Target lattice parameter c of ZrTi2N3 (P-3m1) reached through the pressure

The aim is a lattice parameter c of 7.462 Å for ZrTi2N3 (P-3m1), within 0.004 Å. The pressure required is searched for with PBEsol in the unnamed code. No settings other than 0, 2.5, 5 and 7.5 GPa were considered in the runs.

At 0 GPa, the first run yields 7.492 Å. The result is too high, and pressure usually shortens the lattice parameters. The next setting is therefore 5 GPa, for which 7.453 Å is obtained. The results at 0 GPa and 5 GPa enclose the target. A run at 2.5 GPa, between these settings, gives 7.472 Å. No setting meets the target. The neighbouring settings 2.5 GPa and 5 GPa give results on either side of 7.462 Å, but neither lies within the tolerance. The closer of the two is 5 GPa, with 7.453 Å. Linear interpolation between them reaches the target at about 3.8 GPa.